Problem: from 14 crystals that contain chlorine, find a crystal with a minimum direct gap of 2.12 eV (tolerance 0.10 eV). The minimum direct gap is computed with PBE in GPAW for one candidate at a time. The crystal structures were relaxed beforehand with PBEsol.

The mean atomic mass of each candidate is known beforehand. The values are:

```
candidate      structure  mean atomic mass (u)
Rb2ScAgCl6        P4/mmm                 53.65
Na4AgCl5            Immm                 37.71
K3ZnCl5           I4/mcm                 39.99
KYHg2Cl8              Cm                 67.73
Zn3As2S2Cl8         C2/m                 46.25
Ba2Zr6BCl17         I4/m                 55.21
BaSnPCl              R3m                 80.62
Cs2ScAgCl6        P4/mmm                 63.13
TlCl                Cmcm                119.91
Li2AgCl3            Immm                 38.02
KYCd2Cl8              Cm                 53.04
Ag6ICl5             Cmmm                 79.28
BaSnC2S2N2Cl2         Pm                 44.31
NaLiCl2             R-3m                 25.21
```

For crystals that contain chlorine, earlier results suggest that a higher mean atomic mass usually comes with a smaller minimum direct gap, so the choice follows that trend.

First, Na4AgCl5 is calculated, with a minimum direct gap of 3.08 eV.

The value is too high. Moving to a higher mean atomic mass, we calculate Ba2Zr6BCl17, whose mean atomic mass is 55.21 u, and obtain 1.18 eV.

A straight line through the last two results puts the target at a mean atomic mass of about 46.55 u. Of the remaining candidates, Zn3As2S2Cl8 comes nearest (46.25 u) and gives 2.42 eV.

This is too high, so a crystal with a higher mean atomic mass is taken next: KYCd2Cl8, with 53.04 u. It gives 3.26 eV.

The rule of thumb fails for KYCd2Cl8, whose result moved away from the target. The mean atomic mass is a guide, not a complete description, and further candidates are needed. Since the value exceeds the target, we turn to a crystal with a higher mean atomic mass, Rb2ScAgCl6 (53.65 u). Its result is 2.13 eV.

Its result lies within the tolerance, so this is the crystal that was looked for.